Among 10 crystals of space group Imm2, which one has a mean nearest-neighbour distance of 1.860 Å to within 0.020 Å? We calculate the mean nearest-neighbour distance with PBE in the unnamed plane-wave code, taking one candidate at a time. As a guide, the following table lists the known mean atomic mass of each candidate.

| candidate | mean atomic mass (u) |
|---|---|
| Al3As2P | 43.63 |
| Ti3MoCN | 44.26 |
| AlGa4P5 | 46.07 |
| ZnCd2O3 | 56.37 |
| ZnCd2S3 | 64.40 |
| GaIn2N3 | 56.90 |
| ZnCd2Te3 | 112.17 |
| Ga2SbAs3 | 81.00 |
| Si3GeSn4O16 | 36.99 |
| ZnCd2Se3 | 87.85 |

The search is guided by a trend seen in earlier results for crystals of space group Imm2, namely that those with a higher mean atomic mass mostly also have a larger mean nearest-neighbour distance. The first candidate is GaIn2N3. Its mean nearest-neighbour distance is 2.043 Å. Too high. Following the rule of thumb, we move to a lower mean atomic mass and calculate Al3As2P (43.63 u), which gives 2.419 Å. Here the rule of thumb fails, since Al3As2P lies further from the target than before. Other factors besides the mean atomic mass play a part, and the search continues. Since the value is too high, we choose Si3GeSn4O16, which has a lower mean atomic mass of 36.99 u. The calculation yields 1.869 Å. The result agrees with the target within the tolerance, so the search ends with this crystal.